We used LAMMPS with EAM to work out which thickness of a film with (10-11) faces gave Ag (P6_3/mmc) a mean nearest-neighbour distance of 2.8560 Å, allowing 0.0009 Å either way. Only the settings 4.2, 6.6, 9 and 11.4 Å are admissible for the calculations.

Our first try was at 6.6 Å, which came out at 2.8542 Å.

The value was below the target, but a single point did not show the direction, so we tried 4.2 Å next and got 2.8285 Å.

That step went the wrong way, so we crossed to the other side and ran at 9 Å. It gave 2.8564 Å.

This was close enough to 2.8560 Å, so no further runs were needed.